Which of these 11 crystals of space group P6_3 has a minimum direct gap of 4.066 eV, to within 0.100 eV? To find out, we calculate the minimum direct gap for one candidate at a time, using PBEsol in VASP 6.6.1. The following table gives one value per candidate: its volume per atom, as found in earlier calculations.

\begin{tabular}{lr}
\hline
candidate & volume per atom (Å³) \\
\hline
Y3AlCdS7 & 20.43 \\
KGaSiO4 & 14.85 \\
KAlSiO4 & 14.50 \\
AgIO3 & 16.12 \\
CsAlSiO4 & 16.11 \\
SnSiO4 & 19.23 \\
La3AgSiS7 & 22.09 \\
LiS3I & 33.33 \\
KGaGeO4 & 15.82 \\
KScSiO4 & 16.79 \\
SbCl3 & 30.16 \\
\hline
\end{tabular}

Earlier results for crystals of space group P6_3 show that those with a larger volume per atom mostly have a smaller minimum direct gap. We can use this to guide our choice among the candidates. We begin the search with AgIO3. The result is 2.039 eV. Too low. So the next pick has a smaller volume per atom. KAlSiO4, with 14.50 Å³, gives 4.614 eV. From a straight line through the two most recent results, we aim for a volume per atom of about 14.84 Å³. The nearest candidate left is KGaSiO4, at 14.85 Å³, and the calculation gives 4.074 eV. That is within the tolerance, which means we have found the crystal we wanted.